From 13 point defects in crystals that contain aluminium, a crystal with a maximum gap near the Fermi level of 1.93 eV, within 0.10 eV, was sought. Each candidate was calculated individually with PBE in VASP 6.6.1. The distance to the site's neighbours of each candidate, known from earlier calculations, is listed below.

| candidate | crystal structure | defect | mean distance to neighbours (Å) |
|---|---|---|---|
| AlInCu2O4 | C2/m | Zn-doped, cell of 32 atoms | 2.18 |
| AlGa2In3P6 | P3m1 | Hg-doped, cell of 36 atoms | 2.58 |
| AlGa2N3 | P3m1 | 25% Sn | 2.20 |
| Sc3AlN4 | I4/mmm | Ti-doped, cell of 32 atoms | 2.17 |
| AlGaInP3 | Imm2 | Sn-doped, cell of 30 atoms | 2.69 |
| Al3GaSb2P2 | P-4m2 | C-doped, cell of 32 atoms | 2.04 |
| Sc2AlInN4 | C2/m | Ga-doped, cell of 32 atoms | 2.22 |
| AlBO3 | R-3c | Si-doped, cell of 40 atoms | 1.65 |
| Al2GaN3 | Cm | Ge-doped, cell of 36 atoms | 1.99 |
| Zn2Al3GaO8 | R-3m | Mg-doped, cell of 28 atoms | 1.97 |
| GaAl3N4 | Pm | C-doped, cell of 32 atoms | 1.98 |
| Al5GaSb6 | Cm | 6.67% Si | 2.68 |
| GaAlN2 | P3m1 | 25% Zn | 2.01 |

The choice was guided by earlier results for point defects in crystals that contain aluminium, in which a larger distance to the site's neighbours mostly went with a smaller maximum gap near the Fermi level.

Starting with C-doped Al3GaSb2P2, we obtained 0.35 eV.

Since the value fell short of the target, the next candidate had a smaller distance to the site's neighbours. This was Si-doped AlBO3 (1.65 Å), which gave 4.03 eV.

A linear estimate from the two most recent results put the target near a distance to the site's neighbours of 1.87 Å. The closest remaining candidate was Mg-doped Zn2Al3GaO8, with 1.97 Å, which yielded 3.57 eV.

As the last result was too high, the search moved to a larger distance to the site's neighbours and took GaAlN2 with 25% Zn (2.01 Å), giving 1.96 eV.

This crystal met the requirement, and the search ended after four runs.